To settle which biaxial strain in the (001) plane yields a band gap of 1.586 eV for MgCu2SiS4 (I-42m), within 0.005 eV, a series of PBEsol calculations was run in Quantum ESPRESSO 7.5. Because runs can only be performed at 0, +0.75, +1.5 and +2.25 %, the question comes down to choosing among these settings.

To begin with, a run at 0 % gives 1.647 eV. The search began at the edge of the range, where the result turned out too high. That narrowed the options to settings on one side only, and the following run, with +1.5 %, gives 1.585 eV. This is within the tolerance of the target value, so no further runs are needed. An interpolation between the runs puts the point of exactly 1.586 eV at roughly +1.476 %.